At which biaxial strain in its plane does the film height of Si3H (single layer) reach 10.129 Å, within 0.005 Å? Calculations with BLYP in Quantum ESPRESSO answer this. Each candidate setting must come from this list: -2, -1, 0, +1 and +2 %.

We start at 0 % and obtain 10.178 Å. This exceeds the target. A second setting, -2 %, tells us more: it gives 10.237 Å. A straight line through the last two runs reaches the target at about +1.7 %. The nearest available setting is +2 %, and it gives 10.130 Å. That meets the target of 10.129 Å within the tolerance, so no further runs are needed.